This entry records a search among 13 crystals that contain aluminium for a band gap of 2.443 eV, within 0.100 eV. I run HSE06 in VASP 6.6.1 for one candidate at a time. Earlier calculations give the following formation energy for the candidates:

```
candidate           formation energy (eV/atom)
AlAgSe2 (P3m1)                          -0.678
AlGa4In3As8 (Pm)                        -0.421
AlCdCuHgSe4 (I-4)                       -0.671
Al5InP6 (P3m1)                          -0.640
AlSb (NiAs type)                        -0.019
Al4GaAs3P2 (I-4m2)                      -0.625
AlGaCu2Te4 (I-4)                        -0.470
Na2AlGaS4 (I-4)                         -1.202
AlGaRu (Fdd2)                           -0.741
LiAlCd2Te4 (I-42m)                      -0.721
AlGaCu2Te4 (Pc)                         -0.471
AlAuS2 (R-3m)                           -0.827
AlCuS2 (I-42d)                          -0.974
```

Earlier results for crystals that contain aluminium show that those with a higher formation energy mostly have a smaller band gap. I use this to guide the choice.

For Al4GaAs3P2, the first candidate, I get 2.165 eV.

To bring the value up I go to a lower formation energy: AlAgSe2 at -0.678 eV/atom gives 1.865 eV.

The result for AlAgSe2 moved away from the target, against the rule of thumb, so the formation energy is not all that counts. I continue the search. To bring the value up I go to a lower formation energy: AlAuS2 at -0.827 eV/atom gives 2.511 eV.

The result is close enough to 2.443 eV, which makes this the crystal I was after.